# Mg2GeO4 (spinel): the pressure required for a prescribed density

We sought the pressure at which the density of Mg2GeO4 (spinel) reaches 4.38 g/cm³, within 0.01 g/cm³, using rigid-ion Morse calculations in LAMMPS 22 Jul 2025. Runs can be carried out only at 0, 3, 6 and 9 GPa, with no intermediate settings.

The search starts at 3 GPa with a result of 4.31 g/cm³. So far the value is too low. It is known that pressure raises the density, and the search therefore continues with 9 GPa, for which we obtain 4.44 g/cm³. The linear estimate based on the last two runs is about 6.2 GPa, and the closest setting that can be used, 6 GPa, gives 4.38 g/cm³. This agrees with the target of 4.38 g/cm³ within the tolerance, and the search therefore ends here.